# Screening crystals that contain aluminium by bulk modulus

Question: which of the 13 crystals that contain aluminium reaches a bulk modulus of 72.0 GPa, within 3.0 GPa? It is answered by calculating one candidate at a time with PET-MAD-S 1.6 in UPET.

Known formation energies of the candidates, from earlier calculations, are listed below.

```
candidate     structure  formation energy (eV/atom)
Al5Pt            I4/mcm                     −0.4727
Mg4Al3In           R-3m                      0.0165
Al2Ga3InP3N3       P31m                     −0.5447
AlGa2As2P            Pm                     −0.5262
ScAlIn4As2N4       P3m1                     −0.3418
Y2ScAlGa4N8        P3m1                     −1.0591
TiAl2Cu            P3m1                     −0.0627
Al3SbAsP           Imm2                     −0.4861
Y3Al2InN6          P3m1                     −1.2588
AlGa4As5          I-4m2                     −0.4781
SrAl2GaSi         P-3m1                     −0.2842
AlGaBP3            P3m1                     −0.3419
Al2In4As5P         P3m1                     −0.4346
```

To choose the next candidate, use the trend seen earlier for crystals that contain aluminium: those with a higher formation energy mostly have a lower bulk modulus. Starting with Mg4Al3In, the result is 51.5 GPa. Since the value is too low, the search moves to a lower formation energy. The choice is SrAl2GaSi (−0.2842 eV/atom), which gives 54.3 GPa. Below the target: a lower formation energy is needed, and Al5Pt, at −0.4727 eV/atom, gives 116.6 GPa. From the last two results, a linear estimate points to a formation energy of about −0.3378 eV/atom. Of the remaining crystals, ScAlIn4As2N4, at −0.3418 eV/atom, is nearest. It gives 99.0 GPa. Result: no crystal found. From the results so far and the rule that guided the search, the wanted crystal should have a formation energy between −0.3418 eV/atom and −0.2842 eV/atom, yet none of the untried candidates falls in that range. The closest result was that of SrAl2GaSi, with 54.3 GPa.